Which strain along [1-100] under uniaxial stress puts the uniaxial stress of AlBP2 (P3m1) at 5.7 GPa, within 0.6 GPa? Calculations with LDA in CP2K 2026.2 settle it. Runs are only available at -3, -1.5, +1.5 and +3 %.

The first run, at −1.5 %, gives −3.0 GPa.

So far the result is too low. Because more stretching needs more tensile stress, the setting moves to +1.5 %, which gives 2.8 GPa.

Drawing a straight line through the last two results gives about +3.0 %. At +3 %, the closest setting, the result is 5.4 GPa.

Close enough to 5.7 GPa, so that ends the search after three runs.

The runs described above, in order:

| strain (%) | uniaxial stress (GPa) |
|---|---|
| −1.5 | −3.0 |
| 1.5 | 2.8 |
| 3 | 5.4 |